Target strain normal to the plane for Ag3SbS3 (R3c): search over biaxial strain in the (0001) plane

The biaxial strain in the (0001) plane is sought at which Ag3SbS3 (R3c) has a strain normal to the plane of 1.86 %, to within 0.40 %. The strain normal to the plane is calculated with LDA using VASP. Calculations are available only at the following settings: -2.4, -1.2, +1.2 and +2.4 %.

The search starts at +2.4 %, with a result of −4.31 %. It is known that a crystal that is stretched in a plane usually gets thinner across it. As the value was too low, the search moved to +1.2 %, and the result was −2.11 %. From a straight line through the two latest runs, the target lies at about −1.0 %. The nearest setting available is −1.2 %. It gives 2.10 %. The result agrees with the target of 1.86 % within the tolerance, so no further runs were made.

Table of all runs, listed in the order in which they were carried out:

```
strain (%)  normal strain (%)
2.4                     −4.31
1.2                     −2.11
−1.2                     2.10
```